This search looks for an effective electron mass of 0.29 mₑ, within 0.02 mₑ, among 15 crystals that contain indium. Each candidate is calculated in turn, using vdW-DF-cx in SIESTA. The following table gives the known band gap of the candidates. All values are from earlier calculations.

| candidate | band gap (eV) |
|---|---|
| YInO3 (R32) | 2.432 |
| GaInSe2 (P6_3mc) | 0.344 |
| ScAlGaInO6 (R3) | 2.996 |
| ScInN2 (R3m) | 1.303 |
| GaInS2 (P6_3mc) | 0.955 |
| GaIn3Se3S (P3m1) | 0.328 |
| InBiO3 (C2/m) | 1.481 |
| AlInO3 (I4/mcm) | 0.688 |
| InAlSb2 (P-4m2) | 0.429 |
| Sc2GaInS6 (R3) | 1.587 |
| AlGaIn2O6 (Cm) | 1.647 |
| Na5InSe2S2 (P2_1) | 1.725 |
| Ga3InSe3S (P3m1) | 0.556 |
| ScInN2 (R-3m) | 1.896 |
| MgIn2GeN4 (I-4) | 0.812 |

The search relies on a rule for crystals that contain indium. From earlier results, those with a larger band gap mostly show a larger effective electron mass.

The search begins with Ga3InSe3S, which gives 0.11 mₑ. Too low. We pick a candidate with a larger band gap, GaInS2 (0.955 eV). The result is 0.15 mₑ. A straight line through the last two results points to a band gap of about 2.351 eV. So YInO3, with 2.432 eV, is next. This gives 0.32 mₑ. By a straight line through the last two points, the target lies at a band gap near 2.171 eV. We pick ScInN2 (R-3m), with 1.896 eV. It gives 0.66 mₑ. The result for ScInN2 (R-3m) does not follow the rule of thumb. So band gap does not explain everything. The search continues. Result too high. Moved to a smaller band gap with ScInN2 (R3m) (1.303 eV): 0.20 mₑ. Linear estimate: a band gap of about 1.419 eV. Nearest remaining candidate: InBiO3 (1.481 eV). Result: 0.28 mₑ. The target is met by InBiO3, with 0.28 mₑ, after six runs.